For Al3Cu (C2/m), the question is which thickness of a film with (010) faces yields a surface energy of 1.258 J/m² within 0.007 J/m². Calculations with PBEsol, carried out in VASP 6.6.1, provide the answer. No settings other than 4.2, 5.6, 7 and 8.4 Å were considered in the runs.

We begin at 5.6 Å, where the calculation yields 1.154 J/m². As the result is too low and the direction of change is not yet known, a second calculation at 7 Å follows, giving 1.153 J/m².

The direction of that step was wrong. Trying 4.2 Å on the other side instead, the result is 1.260 J/m². This meets the target of 1.258 J/m² within the tolerance, which concludes the search after three runs.